Tuning the strain normal to the plane of CaAgAs (P-62m) by biaxial strain in the (0001) plane

This page records a search for the biaxial strain in the (0001) plane that brings the strain normal to the plane of CaAgAs (P-62m) to -1.14 % (tolerance 0.10 %), using PBE as implemented in VASP. Results can be obtained at -1.6, -0.8, +0.8 and +1.6 %, but not at intermediate or further settings.

The search begins at -0.8 %, where the result is 0.57 %. The result up to this point is too high. Given that a crystal that is stretched in a plane usually gets thinner across it, the setting +0.8 % is taken next, and it gives -0.55 %. According to a straight line through the last two values, the target should be met at roughly +1.64 %. The run at +1.6 %, the nearest setting available, gives -1.09 %. This result is close enough to the target, within the stated tolerance, and the search ends at this point.